### Looking through crystals of space group P4_2/nmc for a crystal with a given minimum direct gap

Which of 8 crystals of space group P4_2/nmc has a minimum direct gap of 0.80 eV, within 0.20 eV? We calculate the minimum direct gap one candidate at a time with r2SCAN in VASP.

Here is the mean nearest-neighbour distance of each candidate, as found in earlier calculations.

```
candidate  mean nearest-neighbour distance (Å)
ZrS2                                    2.5446
Zn3P2                                   2.3421
Zn3As2                                  2.4414
ZrSe2                                   2.6806
HfO2                                    2.0520
TiO2                                    1.8927
Pb2OF2                                  2.3480
ZrO2                                    2.0779
```

In earlier results for crystals of space group P4_2/nmc, mean nearest-neighbour distance and minimum direct gap mostly move in opposite directions: a larger mean nearest-neighbour distance tends to mean a smaller minimum direct gap.

The first candidate is HfO2, with a minimum direct gap of 5.37 eV. That is too high, so the next candidate should have a larger mean nearest-neighbour distance: ZrS2, with 2.5446 Å. It gives 1.23 eV. Linear estimate from the last two results: a mean nearest-neighbour distance of about 2.5958 Å. The nearest remaining candidate is ZrSe2, with 2.6806 Å, and it gives 0.84 eV. That meets the target of 0.80 eV, and this crystal is the one we were after.